Finding a crystal with a given band gap among crystals of space group R3c

Question: which of 12 crystals of space group R3c has a band gap of 3.434 eV, within 0.090 eV? The band gap is calculated for one candidate at a time with rSCAN in VASP 6.6.1. All structures had been relaxed with PBEsol prior to the calculations. Candidates with their known mean atomic mass:

```
candidate  mean atomic mass (u)
LaBiO3                     79.2
ScGaO3                     32.5
ScAlO3                     24.0
AlInO3                     38.0
ScBiO3                     60.4
LiNbO3                     29.6
GaInO3                     46.5
NaNbO3                     32.8
ScInO3                     41.6
AlGaO3                     28.9
RuBiO3                     71.6
AlBiO3                     56.8
```

Guide for the search: in crystals of space group R3c, earlier results pair a higher mean atomic mass mostly with a smaller band gap.

Starting with RuBiO3, the band gap comes out as 0.000 eV. A lower mean atomic mass should raise the result. Candidate AlGaO3 (28.9 u) gives 4.649 eV. Straight-line estimate: mean atomic mass 40.1 u. Next: ScInO3, at 41.6 u. Result 3.465 eV. That matches the target within tolerance. The search ends with this crystal.